The aim was to find, among 14 crystals of the CsCl type, a crystal whose maximum zone-centre phonon frequency without LO shift equals 237.1 cm⁻¹ to within 8.0 cm⁻¹. Each candidate was calculated in turn using vdW-DF-cx in VASP.

For each candidate the mean atomic mass is already available, and the values are listed below.

```
candidate  mean atomic mass (u)
MnAl                         41
NiMo                         77
TaRu                        141
AlNi                         43
AlFe                         41
AlRu                         64
NbMo                         94
ZrRu                         96
AlCo                         43
FeNi                         57
FePd                         81
GaRu                         85
AlIr                        110
RuSi                         65
```

In previous work on crystals of the CsCl type, crystals with a higher mean atomic mass were found for the most part to have a lower maximum zone-centre phonon frequency without LO shift. This observation informed the order in which candidates were examined.

The search started with GaRu, yielding 222.4 cm⁻¹. With the result below the target, the search moved to FePd, whose mean atomic mass is lower at 81 u, and obtained 180.2 cm⁻¹. FePd did not follow the expected trend and moved the result away from the target. Since the mean atomic mass evidently does not account for everything, further candidates were calculated. Since the value was too low, AlRu was calculated next, its mean atomic mass of 64 u being lower. The result was 320.9 cm⁻¹. A linear estimate based on the two latest results puts the target near a mean atomic mass of 74 u. The nearest remaining candidate is NiMo, with 77 u, which yielded 69.4 cm⁻¹. Joining the last two results by a straight line gives a mean atomic mass of approximately 68 u for the target. The candidate nearest to this, RuSi (65 u), returned 235.4 cm⁻¹. This crystal thus satisfies the target of 237.1 cm⁻¹ and concludes the search.